Our goal is a minimum optical phonon frequency of 304.8 cm⁻¹, within 8.0 cm⁻¹, among 11 crystals of the CdI2 type. We compute the minimum optical phonon frequency of one candidate after another with LDA in SIESTA.

We already know the mean nearest-neighbour distance of each candidate from previous calculations. The values are as follows.

| candidate | mean nearest-neighbour distance (Å) |
|---|---|
| SiO2 | 1.7829 |
| SiS2 | 2.3040 |
| VS2 | 2.3166 |
| NiTe2 | 2.5640 |
| TaSe2 | 2.5775 |
| NbTe2 | 2.7823 |
| TiSe2 | 2.5332 |
| ZrTe2 | 2.8695 |
| HfO2 | 2.0724 |
| SnS2 | 2.5870 |
| BaGe2 | 2.8176 |

For crystals of the CdI2 type, earlier results link a larger mean nearest-neighbour distance to a lower minimum optical phonon frequency in most cases. We let this steer the search.

We begin the search with TiSe2 and obtain 143.2 cm⁻¹. The value is too low. Next comes HfO2, whose mean nearest-neighbour distance of 2.0724 Å is smaller, and it gives 307.4 cm⁻¹. This is the crystal we are looking for, so the search stops here.